Which of 10 crystals that contain cobalt has a density of 8.604 g/cm³, within 0.200 g/cm³? Each candidate is calculated in turn. The calculations use PBE in the unnamed plane-wave code.

The table below gives the known mean atomic mass of each candidate.

\begin{tabular}{lrr}
\hline
candidate & structure & mean atomic mass (u) \\
\hline
CoO & R3m & 37.5 \\
CoSi & P4/nmm & 43.5 \\
Co3O & Cu3Au type & 48.2 \\
CoH4 & P3m1 & 12.6 \\
CoSi & WC type & 43.5 \\
CrCo2 & P4/nmm & 56.6 \\
Co2Br & P4/nmm & 65.9 \\
GaCo & rock salt & 64.3 \\
CoRu2 & P6\_3/mmc & 87.0 \\
Al2Co & P6/mmm & 37.6 \\
\hline
\end{tabular}

Earlier results for crystals that contain cobalt show a trend. Those with a higher mean atomic mass mostly have a higher density. This guides the choice. The rule applies only to crystals that contain cobalt.

The first candidate is CoO. Its density comes out at 5.079 g/cm³.

The result is too low. Next comes Co2Br, with a higher mean atomic mass of 65.9 u. Its value is 5.755 g/cm³.

This lies below the target. The search moves to a higher mean atomic mass. The candidate is CoRu2 (87.0 u), and it gives 11.161 g/cm³.

No crystal was found. By the guiding rule, the mean atomic mass should lie between 65.9 u and 87.0 u. None of the remaining candidates has a mean atomic mass in that window. The nearest value was 11.161 g/cm³, for CoRu2. The target was 8.604 g/cm³.